At what strain along [010] under uniaxial stress does the uniaxial stress of ZrAlCu (Imma) come to 1.24 GPa, within 0.30 GPa? To answer this, we carried out EAM calculations with LAMMPS 22 Jul 2025. Only the settings -3, -1.5, +1.5 and +3 % are accessible in these calculations.

The first run, at -3 %, gives -2.84 GPa.
At this point the value is too low. It is known that more stretching needs more tensile stress. Following this, we chose +1.5 %, which gives 1.18 GPa.
The result falls within the tolerance, which completes the search after two runs.